Pressure and the lattice parameter a of HfTiVN3 (P3m1)

For HfTiVN3 (P3m1), we look for the pressure at which the lattice parameter a equals 3.09 Å within a tolerance of 0.01 Å. The answer is found by running PET-MAD-S 1.6 calculations in UPET at several settings. Calculations in this data set can be run only at 0, 4, 8 and 16 GPa, and no intermediate settings are available.

The search begins at 8 GPa, where the result is 3.05 Å. The result up to here was too low. Given that pressure usually shortens the lattice parameters, the appropriate next setting was 4 GPa, and it gave 3.07 Å. A straight line through the last two runs reaches the target at about 0.0 GPa. The nearest available setting is 0 GPa, and the run there gives 3.09 Å. As this lies within the tolerance of the target, the search ended at this point.